# On the pressure required for a given minimum direct gap of LiAlO2 (R-3m)

I searched for the pressure that gives LiAlO2 (R-3m) a minimum direct gap of 6.676 eV, accepting a deviation of 0.010 eV. All runs used PBE+D4 with VASP. It should be said that the calculations are restricted to 0, 1.5, 3 and 4.5 GPa.

At 0 GPa, the calculation gives 6.568 eV.

Since the starting point was an extreme setting and the result was too low, the search can only move in one direction. The next candidate is 3 GPa, and it yields 6.762 eV.

A straight line through the last two runs reaches the target at about 1.7 GPa. The nearest available setting is 1.5 GPa, which gave 6.672 eV.

That is close enough to the target of 6.676 eV, and the search concludes after three runs.